For Si10Ge5Sn (P1), we want a volume per atom of 21.66 Å³ (within 0.03 Å³) and ask which strain along [010] under uniaxial stress gives it. Calculations with PET-OMat-S in UPET 0.3.1 were used to find out. Our choice was restricted to the settings we could actually run, which were -3.6, -2.4, -1.2 and 0 %.

We started at -1.2 % and got 22.01 Å³. Since stretching a crystal usually gives it more volume and our value was too high, it made sense to try -2.4 % next. That run gave 21.85 Å³. From a straight line through the last two runs we expect the target at about -3.8 %. The nearest setting is -3.6 %, giving 21.68 Å³. This is close enough to 21.66 Å³, and we are done after three runs.